The target was a band gap of 0.656 eV, within 0.060 eV, among 13 films that contain cadmium. Each candidate was calculated separately with PBEsol in the unnamed code.

The mean nearest-neighbour distance of each candidate was known from earlier calculations and is listed in the table below.

```
candidate	crystal structure	film	mean nearest-neighbour distance (Å)
ZnCd2HgO4(11-20)	P3m1	3.5 Å	2.013
Cd2TeSe(11-20)	P3m1	11.1 Å	2.645
CdSnSb2(11-20)	R3m	4.6 Å	2.748
Cd4Se3S(010)	Cm	8.5 Å	2.536
Nb5Cd9Ag6(111)	–	12 Å, Ag at the surface	2.902
Cd2SeS(100)	P4/nmm	4.0 Å	2.532
Cd3SeS2(11-20)	P-3m1	5.8 Å	2.672
CdO(001)	rock salt	18.8 Å	2.340
Zn4CdTeSe4(010)	Imm2	6.2 Å	2.453
Cs4CdAsP(11-20)	R3m	6.2 Å	3.021
Zn2Cd2SeS3(11-20)	R3m	4.0 Å	2.336
Cd4HgTe4Se(100)	Imm2	9.1 Å	2.702
ZnCdSeS(11-20)	R3m	12.0 Å	2.391
```

Earlier results for films that contain cadmium had shown that those with a larger mean nearest-neighbour distance mostly had a smaller band gap. This guided the choice of candidates. The first candidate was Cd4HgTe4Se(100), with a band gap of 1.217 eV. This was too high, so a crystal with a larger mean nearest-neighbour distance came next: Nb5Cd9Ag6(111), with 2.902 Å. It gave 0.000 eV. From the last two results, a straight line gave a mean nearest-neighbour distance of roughly 2.794 Å for the target. CdSnSb2(11-20), with 2.748 Å, was nearest among those left and gave 0.694 eV. This crystal was the one sought, and no further candidates were examined.